### Mean nearest-neighbour distance of Ge3Sn (P-4m2) and the strain along [110] under uniaxial stress required for a given value

This entry determines, by calculations with GFN1-xTB in tblite 0.8.0, the strain along [110] under uniaxial stress that brings the mean nearest-neighbour distance of Ge3Sn (P-4m2) to 2.5265 Å within 0.0007 Å. The available runs are limited to the settings -2.4, -1.2, 0, +1.2 and +2.4 %.

The initial run is made at 0 % and gives 2.5325 Å. The last value was too high, and stretching a crystal usually moves its atoms apart. Accordingly, -1.2 % is tried next and yields 2.5293 Å.

The straight line through the two most recent results meets the target at about -2.3 %. The nearest possible setting is -2.4 %, and it gives 2.5266 Å. That result lies within the tolerance, and the search is complete.

For reference, the runs are set out below in the order in which they were made.

| strain (%) | mean nearest-neighbour distance (Å) |
|---|---|
| 0 | 2.5325 |
| -1.2 | 2.5293 |
| -2.4 | 2.5266 |